# Finding the share of Hg replaced by Zn that gives HgTe (zinc blende) a wanted volume per atom

The question here concerns HgTe (zinc blende): what share of Hg replaced by Zn brings its volume per atom to 34.8 Å³, give or take 0.3 Å³? Calculations with PBEsol, carried out in Quantum ESPRESSO 7.5, provide the answer. For this question we are restricted to runs at 0, 25, 50, 75 and 100 %.

A first calculation at 50 % returns 31.2 Å³.

So far the value is below the target. To learn which way to go, we make a second run at 100 %, and it returns 28.0 Å³.

The last step went the wrong way, so the next run is at 25 %, on the other side. It gives 32.9 Å³.

The previous step moved toward the target without reaching it. We therefore continue to 0 %, where the result is 34.8 Å³.

Since this is within the tolerance, no further runs are needed, and the search ends after four runs.